Which of 13 films with (11-20) faces has a surface energy of 2.591 J/m², within 0.090 J/m²? Candidates are calculated one by one, using PET-MAD-S 1.6 in UPET.

The table below lists the mean nearest-neighbour distance of every candidate, as obtained in earlier calculations.

| candidate | crystal structure | film | mean nearest-neighbour distance (Å) |
|---|---|---|---|
| Al2GaInN4(11-20) | P3m1 | 4.8 Å | 1.8723 |
| Mg2Cd2HgS5(11-20) | R3m | 8.2 Å | 2.4370 |
| MoN(11-20) | P6_3/mmc | 4.2 Å | 2.0501 |
| NbMoN2(11-20) | P3m1 | 5.8 Å | 2.0689 |
| HfWN2(11-20) | P-6m2 | 7.4 Å | 2.1148 |
| Al2GaInSb4(11-20) | R3m | 4.4 Å | 2.6401 |
| HfSiC2(11-20) | R3m | 6.6 Å | 1.9085 |
| MgZn3CdSe5(11-20) | R3m | 8.2 Å | 2.4366 |
| SrCaCu2P2(11-20) | P-3m1 | 8.0 Å | 2.4715 |
| HgZnTe2(11-20) | R3m | 6.8 Å | 2.6547 |
| BeTe(11-20) | wurtzite | 12.0 Å | 2.4086 |
| TaWN2(11-20) | P-6m2 | 5.8 Å | 2.0843 |
| Si3Ge2C(11-20) | P3m1 | 9.1 Å | 2.1285 |

In films with (11-20) faces, earlier calculations show the surface energy tending to be lower when the mean nearest-neighbour distance is larger. Candidates are chosen with this in mind.

The first calculation, for Al2GaInSb4(11-20), yields 0.480 J/m². Next comes MoN(11-20), chosen for its smaller mean nearest-neighbour distance of 2.0501 Å because the last result was too low, and it yields 2.629 J/m². That identifies the crystal sought. The search is complete after two runs.